Aim of this experiment: find the biaxial strain in the (001) plane that brings the band gap of WMoO6 (Pmc2_1) to 1.582 eV (tolerance 0.010 eV). Method: rev-vdW-DF2, as implemented in Quantum ESPRESSO. Each run must use one of the settings 0, +0.5, +1 and +1.5 %. Other settings are not available.

We begin with 0 %, which yields 1.372 eV. Because the opening run was made at an extreme setting and already gave a value that is too low, the search can only move in one direction. We continue with +1 %, which yields 1.520 eV. A straight line through the last two runs reaches the target at about +1.42 %. The nearest available setting is +1.5 %, which gives 1.588 eV. The result is within the tolerance, which completes the search. In total we made three runs.